**Adjusting biaxial strain in the (001) plane to set the in-plane stress of NiPtS2 (Pmmm)**

Calculations with SevenNet-l3i5 in SevenNet were used to find the biaxial strain in the (001) plane at which the in-plane stress of NiPtS2 (Pmmm) came to 3.0 GPa, to within 0.4 GPa. Runs were available for -3, -1.5, +1.5 and +3 %, and only for these.

The search began at -1.5 %, which gave -1.8 GPa. It is known that more stretching needs more tensile stress. With the value too low, +3 % was chosen next and gave 3.7 GPa. With the target between the values at -1.5 % and +3 %, the setting +1.5 % was chosen from between them. It gave 1.8 GPa. Between the neighbouring settings +1.5 % and +3 %, the results bracketed the target of 3.0 GPa, yet neither lay within the tolerance. The nearer of the two was +3 %, at 3.7 GPa. Interpolating in a straight line gave about +2.4 % for the target.